Biaxial strain in the (001) plane needed for a chosen mean nearest-neighbour distance in Ga3In2As5 (Imm2)

At which biaxial strain in the (001) plane does the mean nearest-neighbour distance of Ga3In2As5 (Imm2) reach 2.4917 Å, within 0.0010 Å? We answer this with PBEsol calculations in VASP 6.6.1. The search is limited to 0, +1, +2 and +3 %. Runs at other settings are not possible.

At 0 %, the first run gives 2.4839 Å. So far the result is too low. We know that stretching a crystal usually moves its atoms apart. This points to +2 %, which gives 2.4990 Å. A linear estimate from the last two runs points to about +1.0 %. We run the nearest setting, +1 %, and get 2.4915 Å. This is within the tolerance, so the search ends.